Calculations with SCAN in GPAW were made, one candidate at a time, to find which of 8 crystals that contain beryllium reached a minimum direct gap of 1.707 eV, within 0.200 eV. The crystal structures had been relaxed with r2SCAN before these calculations were made. For all candidates, the mean atomic mass had already been established. It is listed below.

| candidate | mean atomic mass (u) |
|---|---|
| Zn3BeS4 (P3m1) | 42 |
| BaBe2P2 (I4/mmm) | 43 |
| Zn2BeTeSe2 (P3m1) | 71 |
| BeS (zinc blende) | 21 |
| ZnBeS2 (P-4m2) | 35 |
| BeCd3S4 (I-42m) | 59 |
| ZnBeTeS (Cm) | 59 |
| BeO (P4_2/mnm) | 13 |

Among crystals that contain beryllium, earlier results had shown that a higher mean atomic mass was mostly accompanied by a smaller minimum direct gap. I used this to choose the next candidate.

For the first candidate, BeO, the calculation gave a minimum direct gap of 8.046 eV. This was too high, so a crystal with a higher mean atomic mass was tried next: BeCd3S4, with a mean atomic mass of 59 u. It gave 2.058 eV. The result was too high. A candidate with a higher mean atomic mass was therefore chosen, Zn2BeTeSe2 at 71 u, and it gave 1.779 eV. This crystal therefore matched the target of 1.707 eV, and the search was complete after three runs.